Selection of a crystal by change in volume per atom from point defects in crystals that contain phosphorus

Calculations with r2SCAN+D4 in the unnamed plane-wave code are made for one candidate at a time, to find which of 11 point defects in crystals that contain phosphorus has a change in volume per atom of 1.9 % within 0.1 %. Earlier calculations give the following values of the distance to the site's neighbours for the candidates.

| candidate | crystal structure | defect | mean distance to neighbours (Å) |
|---|---|---|---|
| Ga6PN5 | Cm | 10% C | 1.930 |
| Mg2Si2AsP3 | C2 | 16.7% S | 2.486 |
| In3AsP2 | P3m1 | Se-doped, cell of 24 atoms | 2.742 |
| AlGaIn2P4 | Pm | 6.25% Si | 2.479 |
| AlGa3PN3 | Cm | 16.7% Zn | 2.109 |
| Cu3PSe4 | Pmn2_1 | S-doped, cell of 32 atoms | 2.235 |
| AlGaInP3 | P3m1 | Cd-doped, +1% biaxial strain in the (0001) plane, cell of 24 atoms | 2.520 |
| CdP2 | Pna2_1 | Tl-doped, cell of 24 atoms | 2.737 |
| MgSiP2 | I-42d | Ga-doped, cell of 64 atoms | 2.341 |
| ZnCdSi2P4 | I-4 | Ga-doped, cell of 40 atoms | 2.393 |
| Ga7As3P4 | R3 | Zn-doped, cell of 28 atoms | 2.379 |

It is known from earlier results for point defects in crystals that contain phosphorus that the change in volume per atom is mostly larger when the distance to the site's neighbours is larger. The search is directed accordingly. A change in volume per atom of 2.3 % is obtained for the first candidate, Se-doped In3AsP2. The value lies above the target. The next candidate, Tl-doped CdP2, has a smaller distance to the site's neighbours (2.737 Å) and yields 1.9 %. The target is met by this crystal, so no further candidates are examined.